Which of 11 films that contain phosphorus has an ionisation energy of 5.05 eV, within 0.08 eV? The ionisation energy is calculated for one candidate at a time. The calculations use PBE in Quantum ESPRESSO 7.5. The mean nearest-neighbour distance of every candidate is known from earlier calculations. Here they are.

```
candidate,crystal structure,film,mean nearest-neighbour distance (Å)
In3AsPN(11-20),P3m1,6.1 Å,2.366
BP(11-20),wurtzite,4.8 Å,1.902
Ga4InAs2P3(11-20),R3m,6.0 Å,2.417
Ga5As2P3(100),I-4m2,5.9 Å,2.397
AlGa4P5(100),I-4m2,5.8 Å,2.360
CaGa2P2(11-20),P6_3/mmc,3.9 Å,2.405
CaCuP(11-20),P6_3/mmc,4.0 Å,2.427
In5As3P2(11-20),R3m,6.5 Å,2.605
AlIn3P4(010),Cm,4.1 Å,2.418
AlP(11-20),wurtzite,11.7 Å,2.349
In5As2P3(100),I-4m2,8.6 Å,2.586
```

Earlier results cover films that contain phosphorus. In them, the ionisation energy is mostly lower where the mean nearest-neighbour distance is larger. This helps decide which candidate to try.

The first calculation is for AlP(11-20). It gives an ionisation energy of 5.76 eV.

The value is too high. The next crystal, In5As2P3(100), has a larger mean nearest-neighbour distance: 2.586 Å. It gives 5.03 eV.

The value lies within the tolerance. The crystal we wanted has been found.